Target: a band gap of 1.15 eV for WS2 (R3m), with a tolerance of 0.01 eV. We vary the biaxial strain in the (0001) plane and calculate each case with MS2 in VASP. The crystal structures were relaxed beforehand with PBE+D3(BJ), a different method from the one used here. Any run has to use one of -3.6, -2.4, -1.2 and 0 %. Settings in between are not available.

Starting from -2.4 %, we obtain 1.09 eV.

The value falls short, but one run gives no direction. At 0 % we get 1.02 eV.

A linear estimate through the last two runs points to about -4.5 %. We run the nearest setting, -3.6 %, and obtain 1.15 eV.

The result matches 1.15 eV within the tolerance, which ends the search after three runs.